# Searching among crystals that contain hafnium for a chosen mean nearest-neighbour distance

The search covers 9 crystals that contain hafnium, with the goal of a mean nearest-neighbour distance of 2.5634 Å within 0.0200 Å. One candidate at a time is calculated with LDA, run in GPAW 26.7.0.

The mean atomic mass is already known for each candidate and is listed in the following table.

| candidate | structure | mean atomic mass (u) |
|---|---|---|
| SrHfGa10Co2 | Pmmm | 77 |
| HfSiSe | P4/nmm | 95 |
| HfTaNbC3 | I4mm | 81 |
| HfSiO | P4/nmm | 74 |
| SrHfGa10Fe2 | Pmmm | 77 |
| HfSiS | P4/nmm | 80 |
| HfO2 | CdI2 type | 70 |
| ZrHfTi2O8 | C222 | 41 |
| HfSi5N8 | I-4 | 31 |

Earlier results for crystals that contain hafnium show that those with a higher mean atomic mass mostly have a larger mean nearest-neighbour distance. This trend guides the choice of the next candidate.

For SrHfGa10Co2, the first candidate, the result is 2.5330 Å.

To raise the value toward the target, we move to a higher mean atomic mass with HfSiS, whose mean atomic mass is 80 u. Its result is 2.5594 Å.

This crystal meets the requirement, and the search is complete after two runs.